Selection of a crystal with a target substitution energy from bismuth-doped crystals

The target is a substitution energy of 8.80 eV, within 0.30 eV, among 14 bismuth-doped crystals. The substitution energy is obtained for one candidate at a time from MACE-MPA-0+D3(BJ) calculations in MACE. The distance to the site's neighbours of each candidate is known from earlier calculations and is listed below.

| candidate | crystal structure | defect | mean distance to neighbours (Å) |
|---|---|---|---|
| Y2CdS4 | spinel | Bi-doped, cell of 28 atoms | 2.68 |
| BaSnF4 | P4/nmm | Bi-doped, cell of 24 atoms | 2.23 |
| Te6Br2O11 | Cmcm | Bi-doped, cell of 38 atoms | 2.22 |
| WMo3S8 | Pmm2 | Bi-doped, cell of 24 atoms | 2.63 |
| SiGe5N8 | Pm | Bi-doped, cell of 28 atoms | 2.11 |
| SrTiO3 | P4/mmm | Bi-doped, −0.75% biaxial strain in the (001) plane, cell of 40 atoms | 2.06 |
| SbSeI | Pnma | Bi-doped, cell of 24 atoms | 3.02 |
| ZrSnSe2S2 | P3m1 | Bi-doped, cell of 24 atoms | 2.75 |
| ZrSiGe2O8 | C2/m | Bi-doped, cell of 48 atoms | 2.15 |
| SnC | zinc blende | Bi-doped, cell of 32 atoms | 2.32 |
| MgGa2O4 | spinel | Bi-doped, cell of 28 atoms | 2.19 |
| MgCdTe2 | P3m1 | Bi-doped, cell of 36 atoms | 3.07 |
| HgSe | P3_221 | Bi-doped, cell of 24 atoms | 2.77 |
| PbI2 | CdI2 type | Bi-doped, −0.75% biaxial strain in the (0001) plane, cell of 27 atoms | 3.11 |

The choice is guided by earlier results for bismuth-doped crystals, in which those with a larger distance to the site's neighbours mostly have a lower substitution energy.

For Bi-doped WMo3S8, the first candidate, the calculated substitution energy is 6.22 eV. This is too low, so a crystal with a smaller distance to the site's neighbours is taken next: Bi-doped SnC, whose distance to the site's neighbours is 2.32 Å. It gives 1.69 eV. For Bi-doped SnC, the result deviates further from the target, which the rule of thumb does not predict. Factors other than the distance to the site's neighbours evidently contribute, and the search continues. Since the value is too low, a candidate with a smaller distance to the site's neighbours follows, namely Bi-doped SrTiO3 with 2.06 Å. The calculation gives 8.69 eV. The result matches the target of 8.80 eV, so this is the crystal that was looked for.